**Matching a target band gap within films that contain gallium**

Which of 12 films that contain gallium has a band gap of 2.699 eV, within 0.070 eV? I calculate the band gap with PBE in GPAW, one candidate at a time. I list below the known mean nearest-neighbour distance of the candidates, as obtained in earlier calculations.

| candidate | crystal structure | film | mean nearest-neighbour distance (Å) |
|---|---|---|---|
| GaCuAsCl(010) | Cc | 7.9 Å | 2.3105 |
| LiGaS2(110) | I-42d | 10.0 Å | 2.3045 |
| AlGa3Bi2As2(010) | Cm | 4.3 Å | 2.5283 |
| Ga2AsP(100) | Pmn2_1 | 3.9 Å | 2.3679 |
| Ga3SbS4(100) | I4/mmm | 11.0 Å | 2.5683 |
| AlGa2Sb3(100) | I-4m2 | 8.8 Å | 2.6776 |
| LiGaSe2(11-20) | R3m | 10.1 Å | 2.3911 |
| Ga3InAs4(010) | Cm | 6.2 Å | 2.5024 |
| Ti2GaAs3(11-20) | P-6m2 | 7.2 Å | 2.4887 |
| Ba6AlGa2As3(010) | – | 8 Å, Ga at the surface | 3.0239 |
| Al2Ga3As5(11-20) | R3m | 4.1 Å | 2.4298 |
| Zr9Ga2Si4(100) | – | 11 Å, Ga at the surface | 2.6845 |

The choice follows what earlier results show for films that contain gallium, namely that the band gap tends to fall as the mean nearest-neighbour distance rises.

1. I start with AlGa2Sb3(100), which gives 0.642 eV.
2. Too low, so I move to a smaller mean nearest-neighbour distance and pick LiGaS2(110) (2.3045 Å). The result is 2.731 eV.

With this crystal the search is complete after two runs.